The question addressed is which of 11 crystals that contain lanthanum has a density of states near the Fermi level of 0.21 states/eV per atom, within 0.05 states/eV per atom. The density of states near the Fermi level is calculated one candidate at a time with PBEsol in SIESTA 5.4.2. Relaxation of the crystal structures was carried out earlier with PBE.

Each candidate is listed below with its mean atomic mass, which was known beforehand.

```
candidate         structure  mean atomic mass (u)
LaYTi2O6             P4/mmm                    42
LaSiGe                I-4m2                    80
LaGeAs                I-4m2                    95
LaMn2Si2             I4/mmm                    61
LaPd2Si2             I4/mmm                    82
LaYNi2O6             P4/mmm                    44
La2TiVO6             P4/mmm                    47
La2Sb                I4/mmm                   133
La3In            Cu3Au type                   133
LaMnO3     cubic perovskite                    48
LaB2C2               P4/mbm                    37
```

Earlier results for crystals that contain lanthanum show that those with a higher mean atomic mass mostly have a higher density of states near the Fermi level. This trend is used to guide the choice of candidates. A first calculation was made for LaMn2Si2, giving 0.62 states/eV per atom. The last result lies above the target, which points to a crystal with a lower mean atomic mass. LaB2C2, at 37 u, produces 0.20 states/eV per atom. With this result, the crystal sought is identified, and the search is stopped.